Which of 12 crystals that contain oxygen has a band gap of 1.004 eV, within 0.100 eV? This is answered by calculating the band gap of one candidate at a time, with PBEsol+D3 in SIESTA 5.4.2.

Each candidate's mean atomic mass was available from the start and is listed below.

```
candidate   structure  mean atomic mass (u)
SrO         rock salt                    52
Mg3Zn2CdO6         Cm                    34
KTlO2           Fd-3m                    69
Na2Li2I2O      I4/mmm                    47
SiO2         P6_3/mmc                    20
KBiO3            R-3c                    59
AlGaIn2O6       P-6m2                    42
AlAgO2           R-3m                    42
SiGe3O8          C2/m                    31
Mg4Se3O         Pm-3m                    44
In2O3            R-3c                    56
MgZn7O8           R3m                    38
```

Within crystals that contain oxygen, previous results show an opposite trend between the two properties: as the mean atomic mass increases, the band gap mostly decreases. The next candidate is chosen with this in mind.

1. First, Na2Li2I2O is calculated. Its band gap is 3.396 eV.
2. Too high, so the next choice is KTlO2, whose mean atomic mass is higher (69 u). The result is 0.000 eV.
3. Drawing a straight line through the last two points gives a mean atomic mass of roughly 62 u for the target, and the nearest remaining candidate, KBiO3 (59 u), yields 0.171 eV.
4. Too low, so the next choice is SrO, whose mean atomic mass is lower (52 u). The result is 3.147 eV.
5. By a linear estimate from the last two results, the target corresponds to a mean atomic mass near 57 u. The closest remaining candidate is In2O3 (56 u), which yields 0.952 eV.

This is the crystal that was looked for, found after five runs.